**Searching crystals of space group P-6m2 for a given minimum direct gap**

Out of 11 crystals of space group P-6m2, which one has a minimum direct gap of 1.0 eV, within 0.1 eV? We calculate minimum direct gap one candidate at a time with AM05 in Quantum ESPRESSO 7.5.

Let's start from what we have: the volume per atom of every candidate, known from earlier calculations.

<table>
<tr><th>candidate</th><th>volume per atom (Å³)</th></tr>
<tr><td>AlGaIn2S6</td><td>20.7</td></tr>
<tr><td>KZnSb</td><td>31.0</td></tr>
<tr><td>KSrCO3F</td><td>16.2</td></tr>
<tr><td>BaLiAs</td><td>26.6</td></tr>
<tr><td>AlGaIn2O6</td><td>11.3</td></tr>
<tr><td>BaLiP</td><td>24.8</td></tr>
<tr><td>Y2ScAlO6</td><td>12.6</td></tr>
<tr><td>BaLiBi</td><td>33.0</td></tr>
<tr><td>BaLiSb</td><td>31.3</td></tr>
<tr><td>KZnAs</td><td>26.3</td></tr>
<tr><td>KZnP</td><td>23.9</td></tr>
</table>

Earlier results for crystals of space group P-6m2 show that those with a larger volume per atom mostly have a smaller minimum direct gap. We can use that to guide the choice.

First up is BaLiP: 0.7 eV.

Since the result is below the target, we pick KZnP with its smaller volume per atom of 23.9 Å³. That gives 1.0 eV.

So the search stops here: this crystal is the one, found after two runs.